Searching films that contain gallium for a wanted band gap

The task is to find, among 11 films that contain gallium, a crystal with a band gap of 0.700 eV within 0.050 eV. We calculate one candidate after another with PBEsol, using the unnamed code. From earlier calculations, I already know the mean nearest-neighbour distance of every candidate:

| candidate | crystal structure | film | mean nearest-neighbour distance (Å) |
|---|---|---|---|
| Y2GaInN4(11-20) | R-3m | 8.4 Å | 2.123 |
| GaAlAs2(11-20) | R3m | 10.0 Å | 2.437 |
| AlGaAsN(11-20) | P3m1 | 10.6 Å | 2.030 |
| TiGa3(111) | Cu3Au type | 9.1 Å | 2.691 |
| GaInTe5(100) | I-4 | 7.9 Å | 2.669 |
| AlGaIn2As4(010) | Cm | 8.3 Å | 2.488 |
| AlGa2In3P6(100) | C2 | 6.0 Å | 2.386 |
| Ta2Ga3(100) | P4/m | 9.5 Å | 2.679 |
| GaInN2(010) | Cm | 6.7 Å | 1.945 |
| AlGaPd16(001) | – | 8 Å, Ga at the surface | 2.655 |
| Al3GaIn2N6(10-10) | – | 9 Å, In at the surface | 1.931 |

The choice follows a trend from earlier results. In films that contain gallium, the band gap is mostly smaller when the mean nearest-neighbour distance is larger.

For the first candidate, AlGaPd16(001), we obtain 0.000 eV. This is below the target, so we pick a crystal with a smaller mean nearest-neighbour distance next: Y2GaInN4(11-20), with a mean nearest-neighbour distance of 2.123 Å. It gives 0.797 eV. To bring the result down, we look for a crystal with a larger mean nearest-neighbour distance. AlGa2In3P6(100), at 2.386 Å, gives 0.719 eV. AlGa2In3P6(100) meets the target with 0.719 eV, after three runs.